**A search among crystals that contain oxygen for a chosen density**

I searched 11 crystals that contain oxygen for a density of 6.7 g/cm³, allowing 0.2 g/cm³. The calculations were made with MACE-MPA-0 in MACE, one candidate after another. For all candidates the mean atomic mass was already available, as follows:

| candidate | mean atomic mass (u) |
|---|---|
| Al3GaO6 (Cm) | 24.67 |
| LaZn2SbO6 (R-3) | 48.74 |
| HfTi2Pb3O9 (P4mm) | 69.32 |
| Hf2TiWO8 (C222) | 59.72 |
| ZrTiS2O2 (Cmmm) | 39.20 |
| Mg2GeSnO6 (C2/m) | 33.59 |
| In2O3 (Ia-3) | 55.53 |
| Sr3Zr2TiO9 (Cmmm) | 42.48 |
| NdAlO3 (cubic perovskite) | 43.84 |
| Au4SO (P-43m) | 139.32 |
| BaSrZr2O6 (R3m) | 50.34 |

Earlier results for crystals that contain oxygen show that those with a higher mean atomic mass mostly have a higher density. I used this to guide the choice of candidates.

For Hf2TiWO8, the first candidate, the result was 7.3 g/cm³. As the value was too high, I moved to BaSrZr2O6, whose mean atomic mass of 50.34 u is lower. It gave 5.5 g/cm³. A straight line through the last two results puts the target at a mean atomic mass of about 56.59 u. Of the candidates left, In2O3 comes nearest, at 55.53 u, and it gave 6.8 g/cm³. This crystal is therefore the one sought, found after three runs.